### In search of the right share of Ge replaced by Sn: the density of Si7Ge (Cmm2)

Using PET-MAD-S 1.6 in UPET, I looked for the share of Ge replaced by Sn at which the density of Si7Ge (Cmm2) equals 2.633 g/cm³ to within 0.020 g/cm³. The settings available to me were limited to 0, 33.3, 66.7 and 100 %.

I began with 0 %, which gives 2.583 g/cm³. Because I had started at an extreme setting and fallen short, there was only one direction left to go. I moved to 66.7 % and obtained 2.761 g/cm³.

The linear estimate from the last two runs is about 19 %. The nearest setting I can use is 33.3 %, which gives 2.675 g/cm³. So the target of 2.633 g/cm³ cannot be hit with the settings on offer. It lies between the results for the neighbours 0 % and 33.3 %, neither within the tolerance. The best of the two is 33.3 %, with 2.675 g/cm³. If the value changed in a straight line between them, it would reach the target at about 18 %.